The question is which of 9 point defects in crystals that contain gallium has a defect formation energy of 1.091 eV, within 0.200 eV. The defect formation energy is calculated for one candidate at a time with PBE in Quantum ESPRESSO.

Here are the values of outward shift of the neighbours for the candidates, all from earlier calculations:

| candidate | crystal structure | defect | mean outward shift of neighbours (Å) |
|---|---|---|---|
| GaInN2 | P-4m2 | In vacancy, cell of 31 atoms | 0.14 |
| Ga4GeO8 | C2/m | Ge-on-Ga antisite (4-fold site), cell of 26 atoms | −0.05 |
| GaInAsP | R3m | P vacancy, cell of 27 atoms | −0.20 |
| ScGaN2 | Pmmn | N-on-Ga antisite, cell of 32 atoms | 0.04 |
| AlGa2In3N6 | P3m1 | N vacancy (site 2 of 6), cell of 35 atoms | −0.08 |
| AlGa2As2P | I-4m2 | Al-on-P antisite, +2% biaxial strain in the (001) plane, cell of 30 atoms | 0.09 |
| GaInAsN | R3m | N vacancy, cell of 27 atoms | −0.55 |
| GaAlP2 | P-4m2 | P-on-Al antisite, cell of 32 atoms | 0.05 |
| Al2GaN3 | P6_3mc | Al vacancy (site 2 of 2), cell of 47 atoms | 0.23 |

For point defects in crystals that contain gallium, earlier results show that the defect formation energy is mostly higher where the outward shift of the neighbours is larger, so the search follows that trend.

The first candidate is the P-on-Al antisite in GaAlP2, and its defect formation energy comes out at 3.131 eV.

That is too high, so the next candidate should have an outward shift of the neighbours that is smaller: the P vacancy in GaInAsP, with −0.20 Å. It gives 2.397 eV.

The result is too high, so a crystal whose outward shift of the neighbours is smaller comes next. That is the N vacancy in GaInAsN (−0.55 Å), which gives 0.935 eV.

Since this meets the target value 1.091 eV, the search is finished.